**Searching crystals of space group P1 for a wanted band gap**

We search 9 crystals of space group P1 for a band gap of 2.704 eV. The tolerance is 0.100 eV. Candidates are calculated one at a time with PBEsol in SIESTA 5.4.2. The crystal structures were relaxed beforehand with r2SCAN. Each candidate's mean atomic mass is known in advance, as follows:

```
candidate     mean atomic mass (u)
Zn2Ge2SbAsP2                    67
Zn3Cd3Te4SeS                    96
Zn2Sn2SbAsP2                    78
Zn2Si2SbAsP2                    56
Zr3Si6Ge3N16                    32
Zn2Pb2SbAsP2                   100
Zr3Hf3O2                       105
Si6Ge3Sn3N16                    35
Sc3Al2InN6                      32
```

Earlier results for crystals of space group P1 show a trend. Those with a higher mean atomic mass mostly have a smaller band gap. We use this to guide the choice.

The first candidate is Zn2Pb2SbAsP2. Its band gap comes out as 0.000 eV. The result is too low. Zr3Si6Ge3N16 has a lower mean atomic mass, namely 32 u. It comes out at 2.741 eV. The target was 2.704 eV. This crystal meets it, so the search stops here.